We want to know at which strain along [100] under uniaxial stress the minimum direct gap of KNbO3 (P4mm) comes to 2.28 eV, give or take 0.01 eV. The calculations were done with PBEsol in VASP. I should say that runs are possible at 0, +0.8, +1.6 and +2.4 % and at nothing in between.

The first run, at 0 %, gave 2.41 eV. The first run was at one end of the available settings, and its result came out too high. That leaves only the settings on one side, so the next run used +0.8 %, which gives 2.37 eV. Drawing a straight line through the last two results puts the target at roughly +2.60 %. The closest setting I could use was +2.4 %, and it gave 2.28 eV. This result is close enough to 2.28 eV, so no further runs are needed. The search took three runs in total.